The search covers 8 films that contain gold. Maximum atomic spin moment is calculated successively with PBEsol in FLEUR MaX-R8.1 until a value within 0.10 μB of 4.19 μB is found. Earlier calculations give the following density of states near the Fermi level for each candidate.

```
candidate     crystal structure                     film  DOS within 0.2 eV of the Fermi level (states/eV per atom)
Ni2Au(0001)                   –  12 Å, Au at the surface                                                       1.43
Fe6AuPt(111)                  –   8 Å, Au at the surface                                                       1.10
HfMnAu(001)                   –  12 Å, Mn at the surface                                                       0.72
Fe2Au(111)                    –   7 Å, Fe at the surface                                                       1.52
NiAuPd2(110)                  –   8 Å, Au at the surface                                                       1.38
Mn2CoAu(110)             P4/mmm                    8.4 Å                                                       0.65
NiAgAu(0001)                  –  14 Å, Ni at the surface                                                       1.29
Ni6AuPd(110)                  –   8 Å, Au at the surface                                                       1.64
```

Among films that contain gold, a higher density of states near the Fermi level has mostly gone with a smaller maximum atomic spin moment in earlier results, and the search uses this.

First calculated: Ni6AuPd(110), with a maximum atomic spin moment of 0.78 μB.

Too low. Next candidate with a lower density of states near the Fermi level: HfMnAu(001) (0.72 states/eV per atom), result 4.14 μB.

This crystal is the one that was looked for.